The question is which of 9 crystals of space group C2/m reaches a band gap of 2.4 eV, give or take 0.1 eV. Each candidate gets its own r2SCAN calculation in the unnamed plane-wave code. The table below collects the formation energy of the candidates, as found in earlier calculations.

| candidate | formation energy (eV/atom) |
|---|---|
| AlWO4 | -2.7072 |
| Sr4TaAlO8 | -3.2521 |
| ScInN2 | -1.0206 |
| HgSn2Pb3Te6 | -0.3333 |
| BaCa5 | 0.0262 |
| CoNiSi4 | -0.4309 |
| La2SeNF | -2.7146 |
| Al2GaAg3O6 | -1.9261 |
| Sc2AlN3 | -1.8116 |

Looking at earlier results for crystals of space group C2/m, we see that a higher formation energy usually comes with a smaller band gap. That tells us where to look.

1. Our first calculation is for HgSn2Pb3Te6, and it gives 0.0 eV.
2. This is too low. A crystal with a lower formation energy is next. This is AlWO4, with a formation energy of -2.7072 eV/atom. It gives 1.4 eV.
3. Too low. Next is Sr4TaAlO8, whose formation energy is lower at -3.2521 eV/atom, and it gives 3.5 eV.
4. A linear estimate from the last two runs points to a formation energy of around -2.9667 eV/atom. So next is La2SeNF, at -2.7146 eV/atom, and the result is 2.4 eV.

That's within the tolerance of the target, so we have found our crystal.